# Screening crystals of space group P-43m that contain nitrogen by mean nearest-neighbour distance

We search 10 crystals of space group P-43m that contain nitrogen for one with a mean nearest-neighbour distance of 1.670 Å, within 0.030 Å. One candidate at a time is calculated with PET-OMat-S in UPET 0.3.1. The following table shows each candidate with its known mean atomic mass.

```
candidate  mean atomic mass (u)
Ga3InN4                   47.50
Cu4OsN4                   55.60
Y3GaN4                    49.06
In4Sb3N                  104.82
B4PN3                     14.53
Al4Sb3N                   60.90
B4P3N                     18.77
Mg4MnN4                   23.13
Cu4HN                     44.87
Ga4Sb3N                   82.27
```

Earlier results for crystals of space group P-43m that contain nitrogen show that those with a higher mean atomic mass mostly have a larger mean nearest-neighbour distance. This rule guides the choice of the next candidate.

Candidate 1 is Cu4OsN4, with a calculated mean nearest-neighbour distance of 1.973 Å. The value exceeds the target, so a crystal with a lower mean atomic mass comes next. For Mg4MnN4, with 23.13 u, the result is 2.075 Å. Mg4MnN4 gives a result further from the target, although the rule of thumb suggested otherwise. Other factors besides the mean atomic mass play a role. The search continues. To lower the result, we choose a lower mean atomic mass. The candidate B4PN3 (14.53 u) gives 1.668 Å. This matches the target of 1.670 Å within the tolerance, so this crystal is the one we are looking for.